# Adjusting strain along [001] under uniaxial stress to set the transverse strain of Nb6CoCu (Pm-3)

Calculations with PBEsol in SIESTA were used to find the strain along [001] under uniaxial stress that brings the transverse strain of Nb6CoCu (Pm-3) to 0.16 % within 0.03 %. The computed settings are restricted to -1.6, -0.8, +0.8 and +1.6 %.

The initial calculation at -1.6 % yields 0.34 %. It is known that a crystal that is stretched in one direction usually shrinks across it. As the value so far is too high, the next run used +0.8 % and yielded -0.17 %.

From a straight line through the previous two runs, the target is expected at about -0.75 %. The next run was therefore made at -0.8 % and gives 0.17 %. The result agrees with the target of 0.16 % within the tolerance, so no further runs were made.